At which share of Se replaced by S does the lattice parameter c of Cd3HgSe4 (Pm) reach 7.5829 Å, within 0.0200 Å? Calculations with PBE in VASP answer this. The choice is limited to 0, 25, 50, 75 and 100 %, since runs are possible only there.

The first result, at 0 %, is 7.6123 Å. At the first setting, which lies at one end of those available, the value is too high. It follows that the next candidate is 50 %. This run gives 7.4543 Å. The runs at 0 % and 50 % lie on either side of the target. At 25 %, between them, the value is 7.5311 Å. No setting meets the target of 7.5829 Å. It lies between the results for 0 % and 25 %, and the closer of these is 0 % with 7.6123 Å. Linear interpolation places the target near 9 %.